## Screening crystals that contain silicon for a target minimum direct gap

This search looks among 12 crystals that contain silicon for a minimum direct gap of 1.741 eV within 0.100 eV. Candidates are taken one by one, and each is calculated with LDA in FLEUR. The crystal structures used here had been relaxed beforehand with PBE.

For all candidates, the mean atomic mass is known in advance:

| candidate | mean atomic mass (u) |
|---|---|
| SiC7 (P-43m) | 14.0 |
| SiO2 (rutile) | 20.0 |
| SiSnC2 (P6_3mc) | 42.7 |
| Si4GeC5 (Cm) | 24.5 |
| SiGe (R-3m) | 50.4 |
| SiC (R-3m) | 20.0 |
| Si3Ge (P-4m2) | 39.2 |
| SiC (P6_3mc) | 20.0 |
| SiGe (zinc blende) | 50.4 |
| GeSiC2 (P-4m2) | 31.2 |
| Si3SnC4 (Amm2) | 31.4 |
| Si2Sn (Imm2) | 58.3 |

The choice is guided by earlier results for crystals that contain silicon, in which a higher mean atomic mass mostly goes with a smaller minimum direct gap.

Starting with Si4GeC5, we obtain 1.984 eV. Since the result is above the target, the next candidate should have a higher mean atomic mass. We choose GeSiC2 (31.2 u), which gives 1.818 eV. That is within the tolerance, so the search ends with this crystal.